The question is which of 11 crystals of two elements has a formation energy of −1.1503 eV/atom, within 0.0600 eV/atom. I calculate the formation energy for one candidate at a time with MACE-MPA-0+D3(BJ) in MACE. Known values of the mean nearest-neighbour distance, from earlier calculations, for each candidate:

| candidate | structure | mean nearest-neighbour distance (Å) |
|---|---|---|
| InSb | wurtzite | 2.822 |
| Hf3N4 | I-43d | 2.046 |
| TaAs2 | C2/m | 2.591 |
| NbN | I4_1md | 2.218 |
| AuI | wurtzite | 2.752 |
| As2Se3 | C2/m | 2.539 |
| HgSe | zinc blende | 2.683 |
| Ga2Se5 | C2/m | 2.437 |
| CdS | wurtzite | 2.542 |
| Bi2Se3 | R-3m | 2.906 |
| Al2O3 | Ia-3 | 1.863 |

I guide the choice by a trend seen in earlier results for crystals of two elements: those with a larger mean nearest-neighbour distance mostly have a higher formation energy. My first calculation is for HgSe. It gives −0.1930 eV/atom. With the result above the target, I go to a smaller mean nearest-neighbour distance and calculate Ga2Se5 (2.437 Å). It gives −0.4165 eV/atom. The value is above the target. I move to NbN, whose mean nearest-neighbour distance is smaller (2.218 Å), and obtain −1.1139 eV/atom. This crystal is the one I was looking for, so the search ends here.